To settle which strain along [0001] under uniaxial stress yields a birefringence of -0.0725 for ScAlO3 (R3c), within 0.0010, a series of PBEsol calculations was run in VASP. Because runs can only be performed at -3.6, -2.4, -1.2 and 0 %, the question comes down to choosing among these settings.

At 0 %, the opening run comes out at -0.0647. The search began at the edge of the range, where the result turned out too high. That narrowed the options to settings on one side only, and the following run, with -1.2 %, gives -0.0721. That falls inside the tolerance, which brings the search to a close.